At which strain along [0001] under uniaxial stress does the mean nearest-neighbour distance of SmCuSn (P6_3mc) reach 2.802 Å, within 0.001 Å? Calculations with SevenNet-l3i5 in SevenNet 0.13.0 answer this. The accessible settings are limited to 0, +1.2, +2.4 and +3.6 %.

The search begins at 0 %, giving 2.812 Å. With the first run at an extreme setting giving too high a value, the search can continue on one side only. It continues with +1.2 %, which gives 2.807 Å. The last two runs, joined by a straight line, reach the target at about +2.4 %. The run at +2.4 %, the nearest setting, yields 2.802 Å. The target 2.802 Å is met within the tolerance, which ends the search after three runs.